A search among crystals of four elements for a wanted value of longitudinal speed of sound

Which of the 12 crystals of four elements has a longitudinal speed of sound within 0.07 km/s of 4.07 km/s? I calculated the candidates in turn with PBEsol+D3(BJ), using SIESTA. The mean nearest-neighbour distance of each candidate is known from earlier calculations and is listed below.

```
candidate,structure,mean nearest-neighbour distance (Å)
AlHgAsSe,R3m,2.461
Mg2HgTe2Se,I-4m2,2.686
Ca8Bi4SO,Cmmm,2.665
Zn4TeSeS2,P-42m,2.392
Li2CdSnS4,I-42m,2.378
Mg4CdSe3S2,I-4m2,2.506
MgHg3Se2S2,R3m,2.546
Cd3HgSe2S2,Pmm2,2.542
AlGaPN,R3m,2.058
MgZnIn4S8,F-43m,2.462
Ba2AgSbO6,I4/m,2.154
SrBiSbO6,P312,2.102
```

The choice of the next candidate is guided by earlier results for crystals of four elements, in which a larger mean nearest-neighbour distance mostly coincided with a lower longitudinal speed of sound. For the first candidate, Mg4CdSe3S2, the longitudinal speed of sound comes out as 4.67 km/s. That is too high, so the next candidate should have a larger mean nearest-neighbour distance: Ca8Bi4SO, at 2.665 Å. It gave 4.21 km/s. Since the result is above the target, I chose a crystal with a larger mean nearest-neighbour distance, namely Mg2HgTe2Se (2.686 Å), which gave 3.34 km/s. I have to report that the search did not turn up the crystal. From the data collected so far, and following the selection rule, its mean nearest-neighbour distance ought to lie between 2.665 Å and 2.686 Å. No candidate that has not yet been tried sits in that window. For reference, the closest result was 4.21 km/s for Ca8Bi4SO.